The question addressed here was at which thickness of a film with (001) faces the surface energy of TiCoSi (Pnma) would equal 2.707 J/m² to within 0.002 J/m². It was answered with PBE calculations in CP2K. The grid of settings comprised 3.4, 6.9, 10.3 and 13.8 Å only.

At 6.9 Å, the initial calculation yielded 2.684 J/m². Since the value was below the target and one run gave no indication of direction, a second calculation was performed at 10.3 Å, yielding 2.706 J/m². The target was met at 10.3 Å, where the calculation gave 2.706 J/m².